Target: density of 9.3 g/cm³, tolerance 0.2 g/cm³. Candidates: 13 crystals of space group R-3m. Method: SG4. Program: VASP. Calculations are made one candidate at a time. For guidance, the previously known mean atomic mass of each candidate is listed.

```
candidate,mean atomic mass (u)
Pd,106.4
VGaO2,38.2
CoCuO2,38.6
AlAgO2,41.7
BaSrTe2,120.0
CoPdO2,49.3
Mg2AlGa3O8,29.5
ZnSnTe2,109.8
Mg2Al3GaO8,23.4
NbGaO2,48.7
TaGaO2,70.7
ScTiN2,30.2
ScHfN2,62.9
```

Earlier results for crystals of space group R-3m show that those with a higher mean atomic mass mostly have a higher density. This guides the choice of candidates. For Mg2AlGa3O8, the first crystal calculated, the density comes out as 4.8 g/cm³. Below target. Selecting a higher mean atomic mass: Pd, mean atomic mass 106.4 u, result 12.1 g/cm³. Assuming a linear relation between the last two points gives 76.9 u. The remaining candidate closest to this in mean atomic mass is TaGaO2 (70.7 u). Its value is 9.3 g/cm³. This is the crystal that was looked for. No further candidates are examined.